Among 11 phosphorus-doped crystals, one with a change in volume per atom of 3.3 % within 0.2 % is sought. The calculations use PBEsol in VASP, one candidate at a time. Listed here is distance to the site's neighbours for the candidates, as found in earlier calculations.

```
candidate    crystal structure                                                              defect  mean distance to neighbours (Å)
CuS                   P6_3/mmc                                           P-doped, cell of 36 atoms                            2.193
Ga2InCuO4                P-6m2                                           P-doped, cell of 32 atoms                            2.212
Ti2MoCN2                 P-6m2                                           P-doped, cell of 24 atoms                            2.316
Ba2Bi2Se3O2               C2/m                                           P-doped, cell of 27 atoms                            2.722
Si3GeSn2                  Imm2                                           P-doped, cell of 30 atoms                            2.585
Si2Sn                     F222  P-doped, +1.6% biaxial strain in the (110) plane, cell of 30 atoms                            2.403
Si4SnC5                    R3m                                           P-doped, cell of 40 atoms                            2.192
PbS                  rock salt                                           P-doped, cell of 32 atoms                            2.890
Si2GeC                  P6_3mc                                           P-doped, cell of 32 atoms                            2.347
Si7C                      Amm2                                           P-doped, cell of 32 atoms                            2.404
Al2SiO5                   Pnma                                           P-doped, cell of 32 atoms                            2.106
```

For phosphorus-doped crystals, earlier results indicate that change in volume per atom mostly falls where distance to the site's neighbours is larger. The search uses this to pick candidates. A first calculation on P-doped Al2SiO5 yields 4.9 %. Since the result is too high, P-doped Ti2MoCN2 is chosen next for its larger distance to the site's neighbours of 2.316 Å, and it gives 4.6 %. Too high. Next is P-doped Si7C, whose distance to the site's neighbours of 2.404 Å is larger, with a result of 3.2 %. Here the result is within the tolerance around the target 3.3 %, so this is the crystal sought.